The electronic permittivity of Y2ScInN4 (C2/m) is to reach 9.475, within 0.002, by a suitable choice of strain along [001] under uniaxial stress. Calculations with PBEsol in the unnamed code find it. The available settings are limited to -2.4, -1.2, 0, +1.2 and +2.4 %.

A first run at -1.2 % yields 9.482. The value is above the target, but one point gives no direction. A second run at -2.4 % gives 9.476. The result meets the target 9.475 within the tolerance, so no further run is needed.